The target is a volume per atom of 18.56 Å³ for LuScBr2O2 (P4mm), within 0.04 Å³. The setting to vary is biaxial strain in the (001) plane. Each run uses PBE+D3(BJ) in VASP. The settings at which a calculation may be performed are restricted to -3.6, -2.4, -1.2 and 0 %.

The first result is 18.04 Å³. It comes from the run at -2.4 %.

So far the result was too low. It is known that stretching a crystal usually gives it more volume. That pointed to 0 % as the next setting. The run gave 18.56 Å³.

This is within the tolerance. The search ends here.